Which of 12 crystals that contain gallium has a volume per atom of 27.8 Å³, within 0.7 Å³? The volume per atom is calculated for one candidate at a time with PET-OMat-S in UPET.

The mean atomic mass, already known, is listed for each candidate below.

```
candidate    structure  mean atomic mass (u)
Sc3Al3Ga2Pt      P-62m                 61.15
MgGaAu2       P6_3/mmc                121.99
Sc3AlGa4As8         Pm                 65.01
AlGa2N3             R3                 34.74
Ga3In3SbAs5         Pm                 87.50
Al2Ga2InSb5        R3m                 91.70
GaAlP2           I-42d                 39.66
Al5Ga2N7           R3m                 26.60
Al2GaInN4         Ama2                 36.82
Ti3Ga2Ni3B        Amm2                 52.22
Ga4In4As3P5         Cm                 69.86
Al4Ga2As5P        P3m1                 54.41
```

In earlier results for crystals that contain gallium, those with a higher mean atomic mass were mostly the ones with a larger volume per atom. This is used to pick the next candidate.

For Sc3Al3Ga2Pt, the first candidate, the result is 17.9 Å³. The next candidate, Al2Ga2InSb5, has a higher mean atomic mass (91.70 u), as the last result was too low. It gives 31.4 Å³. Linear estimate from the last two results: a mean atomic mass of about 83.55 u. Nearest among those left is Ga3In3SbAs5 with 87.50 u. Its result is 27.7 Å³. This is the crystal that was looked for, and the search ends here.